We search 14 crystals of space group I-42m for one with an elastic constant C11 of 145 GPa to within 8 GPa, running PET-OMat-S calculations in UPET one candidate at a time.

The table below lists the mean nearest-neighbour distance for every candidate, taken from earlier calculations.

```
candidate	mean nearest-neighbour distance (Å)
HfCoCu2Se4	2.44
GaAgHg2Se4	2.55
HfCo4Ge6	2.36
NbCu3Se4	2.43
Mg2InCuS4	2.39
Mn2AlAgO4	1.94
GaAgHg2Te4	2.75
NaZn2AlTe4	2.71
BeHg3O4	1.91
BeCd3O4	1.89
GaAgHg2S4	2.42
BeAl2SiN4	1.81
Li3BiO4	2.00
MgCu2SiSe4	2.39
```

Among crystals of space group I-42m, a larger mean nearest-neighbour distance has mostly gone with a lower elastic constant C11 in earlier results, which helps us decide what to try.

Our first calculation is for GaAgHg2S4, and it gives an elastic constant C11 of 68 GPa.

The value falls short, so we look for a smaller mean nearest-neighbour distance. Li3BiO4 has 2.00 Å and gives 76 GPa.

We need to go up, so we try a smaller mean nearest-neighbour distance: BeAl2SiN4 at 1.81 Å, which gives 317 GPa.

The last two results, joined by a straight line, call for a mean nearest-neighbour distance of about 1.95 Å. We take Mn2AlAgO4, the nearest remaining match at 1.94 Å, and get 147 GPa.

This crystal is the one we were looking for, and the search stops here.